**A crystal with a set minimum direct gap among crystals of space group R3m**

This search looks for a minimum direct gap of 2.831 eV, within 0.100 eV, among 13 crystals of space group R3m, calculating one candidate at a time with PBE0@PBE in GPAW. All calculations use structures previously relaxed with PBEsol.

Known mean atomic masses of the candidates:

| candidate | mean atomic mass (u) |
|---|---|
| ZnBeTeSe | 70.24 |
| AlIn3SbP3 | 73.27 |
| MgZnS2 | 38.45 |
| CdZnS2 | 60.48 |
| B2CS | 16.42 |
| K2TeI3Cl3 | 76.98 |
| AlInAs2 | 72.91 |
| Rb2TeI3Cl3 | 87.29 |
| AlBN2 | 16.45 |
| B2SbP | 43.59 |
| MgAl3GaCdO8 | 29.67 |
| Mg2SeS | 39.91 |
| Cs2TeI3Cl3 | 97.83 |

Earlier results for crystals of space group R3m show that a higher mean atomic mass mostly goes with a smaller minimum direct gap. This guides the choice. The first candidate is AlInAs2, with a minimum direct gap of 1.879 eV. Below the target. Next is CdZnS2, whose mean atomic mass is lower at 60.48 u, giving 3.091 eV. Drawing a straight line through the two latest points gives a mean atomic mass near 63.15 u, so ZnBeTeSe (70.24 u) is next. It gives 2.859 eV. With this result, the crystal sought is found after three runs.